The target was a density of 6.090 g/cm³ for ZrTiO4 (Pmma), within 0.060 g/cm³, reached by varying the share of Ti replaced by Sn. The calculations used r2SCAN in the unnamed plane-wave code. Runs were possible only at 0, 25, 50, 75 and 100 %.

A first calculation at 25 % returned 5.140 g/cm³. The value was below the target. With a single run the direction was unknown, so a second run followed at 50 %, giving 5.457 g/cm³. From a straight line through the last two points, the target lay at about 100 %. A run at the nearest available setting, 100 %, returned 6.067 g/cm³. As this lay within the tolerance, the search stopped here, having used three runs.